Here the aim is to find, among 10 crystals of space group R-3m, one with a density of 3.80 g/cm³, within 0.20 g/cm³. The calculations use rSCAN in VASP and cover one candidate at a time. For each candidate, the known mean atomic mass is listed below.

| candidate | mean atomic mass (u) |
|---|---|
| KLaTe2 | 108 |
| MgTi4O8 | 26 |
| NaSbTe2 | 100 |
| Sb | 122 |
| LiHF2 | 11 |
| Sc2GeTe2Se2 | 82 |
| Zr2Hf2NbN5 | 70 |
| In4CoAu | 119 |
| RbBiTe2 | 137 |
| HgPbS2 | 118 |

Earlier work on crystals of space group R-3m gives a rule. A higher mean atomic mass mostly means a higher density. The search follows this rule.

The first candidate is HgPbS2. Its density comes out as 8.27 g/cm³.

Since this is too high, MgTi4O8 is chosen next. Its mean atomic mass, 26 u, is lower. It gives 3.92 g/cm³.

This is the crystal that was looked for. The search ends here.